At which thickness of a film with (100) faces does the density of states near the Fermi level of Zr4ZnPt (C2/m) come to 1.18 states/eV per atom, within 0.02 states/eV per atom? This is determined with PBEsol in VASP. Runs exist for 5.4, 10.9, 16.3 and 21.7 Å and for no other setting.

A first run at 5.4 Å gives 1.45 states/eV per atom.

The value from the first run, made at an extreme setting, exceeds the target. The search therefore moves to the settings on one side, starting with 10.9 Å, which gives 1.18 states/eV per atom. The target of 1.18 states/eV per atom is thus met within tolerance, after two runs.